**Progress on adjusting pressure to bring the shear modulus of BaAlGeH (P3m1) to a target value**

At which pressure does BaAlGeH (P3m1) reach a shear modulus of 47.5 GPa, within 0.7 GPa? We settle this with PBEsol calculations done in Quantum ESPRESSO. Only the settings 0, 2, 4 and 8 GPa are available for runs.

A first run at 0 GPa yields 40.0 GPa. The first run already used the setting at the end of the range, and its value came out too low. Only settings on one side remain, so the next run used 2 GPa, which gave 43.7 GPa. Drawing a straight line through the last two results puts the target at roughly 4.1 GPa. The next run was therefore at 4 GPa, the nearest available setting, and gives 47.2 GPa. This lies close enough to the target value of 47.5 GPa, so no further runs are needed.